The aim is to find, among 11 crystals that contain hafnium, one with a formation energy of -1.934 eV/atom, within 0.090 eV/atom. Candidates are calculated one at a time with PBEsol in VASP.

Values of the volume per atom from earlier calculations are collected below for all candidates.

```
candidate           volume per atom (Å³)
HfGe2Pb (P-4m2)                    29.81
BaSrZrHfO6 (F-43m)                 14.24
Hf3CN2 (P-3m1)                     11.63
HfSn2N4 (P2_1/m)                   16.34
Hf3CrN4 (Pm-3m)                    10.87
HfSi5N8 (Pm)                       11.42
HfWO4 (P4/mmm)                     10.15
Hf7NbN8 (C2/m)                     11.22
MgHfInC (P-6m2)                    17.62
HfNi2Si (Pmma)                     13.24
HfSn3Se4S4 (R3m)                   24.57
```

Among crystals that contain hafnium, a larger volume per atom has mostly gone with a higher formation energy in earlier results. The search uses this as a guide.

Starting with HfSn3Se4S4, the formation energy comes out as -0.602 eV/atom. MgHfInC follows, as its volume per atom of 17.62 Å³ is smaller and the last result was too high. The result is -0.321 eV/atom. Against the rule of thumb, MgHfInC lies further from the target, which shows that volume per atom alone does not decide. The search continues. Since the result is too high, HfWO4 is chosen for its smaller volume per atom (10.15 Å³). It gives -2.541 eV/atom. From a linear estimate through the last two results, the target lies near a volume per atom of 12.19 Å³. The closest remaining candidate is Hf3CN2, at 11.63 Å³, giving -1.704 eV/atom. The last two results, joined by a straight line, suggest a volume per atom near 11.22 Å³. Next is Hf7NbN8 (11.22 Å³), the closest remaining, with -1.890 eV/atom. This is within the tolerance of the target, so this crystal is the one sought.